Adjusting biaxial strain in the (0001) plane to reach a target band gap in AlCuAsCl (R3m)

The aim is to find the biaxial strain in the (0001) plane at which the band gap of AlCuAsCl (R3m) reaches 0.919 eV, within 0.010 eV, using PBEsol calculations in GPAW. For now, the runs are limited to the settings -2.4, -1.2, 0, +1.2 and +2.4 %.

The search begins at 0 %, which gives 0.982 eV. As the value is above the target and the direction is not yet known, a run at +2.4 % follows. The result is 1.050 eV. From the last two runs, a straight line puts the target at about −2.2 %. Closest to that is −2.4 %, with a result of 0.827 eV. With the target between the values at −2.4 % and 0 %, a run at −1.2 % follows, giving 0.916 eV. Being within the tolerance, this result concludes the search. For exactly 0.919 eV, the interpolated setting is about −1.15 %.